Goal: an ionisation energy of 4.589 eV, with a tolerance of 0.100 eV. Candidates: 14 films that contain silicon. Method: PBE in VASP, one crystal per run. Candidates and their band gap, from earlier calculations:

```
candidate,crystal structure,film,band gap (eV)
ZrSiN2O(010),Cc,11.5 Å,2.6
SiGe4(001),C2/m,"16.5 Å, H-capped",0.8
LaTaSi2O8(100),I-4m2,6.9 Å,3.1
Si3Ge4C(11-20),P3m1,7.6 Å,0.3
Si5SnC6(10-10),P31m,14.3 Å,1.8
ZnSiO3(100),C2/m,19.9 Å,1.4
Si3SO5(100),–,"13 Å, S at the surface",0.7
Lu2Si3N4O3(100),P-42_1m,11.4 Å,1.4
MgSiAs2(010),Pna2_1,12.6 Å,1.3
HfVSi4(010),Amm2,7.1 Å,0.0
Si5Ge(100),Imm2,"5.8 Å, H-capped",1.5
ZrSiO4(110),I4_1/amd,7.1 Å,4.1
Si2C(100),Imm2,9.7 Å,0.5
Si3Sn(11-20),R3m,"6.1 Å, H-capped",1.5
```

For films that contain silicon, a larger band gap has mostly come with a higher ionisation energy in earlier results, and the choice uses this.

Starting with Lu2Si3N4O3(100) gives 4.720 eV. To bring the value down, the next candidate has a smaller band gap: MgSiAs2(010) (1.3 eV). It returns 5.309 eV. The result for MgSiAs2(010) moved away from the target, against the rule of thumb. Band gap is not all that counts. To bring the value down, the next candidate has a smaller band gap: Si2C(100) (0.5 eV). It returns 5.356 eV. The rule of thumb fails for Si2C(100), whose result drifted from the target. More than band gap is at work. To bring the value down, the next candidate has a smaller band gap: HfVSi4(010) (0.0 eV). It returns 4.569 eV. With this result, the crystal sought is identified.